Using pressure to adjust the Fermi velocity of Au (fcc)

The goal is a Fermi velocity of 13.71 ×10⁵ m/s for Au (fcc), with a tolerance of 0.02 ×10⁵ m/s. We vary the pressure and calculate each case with PBE in Quantum ESPRESSO. Runs can only be made at 0, 4, 8 and 16 GPa.

We start at 0 GPa. The result is 13.32 ×10⁵ m/s.
The opening run, at one extreme of the settings, fell short of the target. Because of this, only settings on one side are left. We try 8 GPa next and obtain 13.53 ×10⁵ m/s.
The last two runs define a straight line. It meets the target at about 14.9 GPa, so we take the nearest setting, 16 GPa. The result is 13.71 ×10⁵ m/s.
That is close enough to 13.71 ×10⁵ m/s, and we can stop here.

The runs described so far are gathered below. Each row is one run, listed in the order in which it was made.

| pressure (GPa) | mean Fermi velocity (×10⁵ m/s) |
|---|---|
| 0 | 13.32 |
| 8 | 13.53 |
| 16 | 13.71 |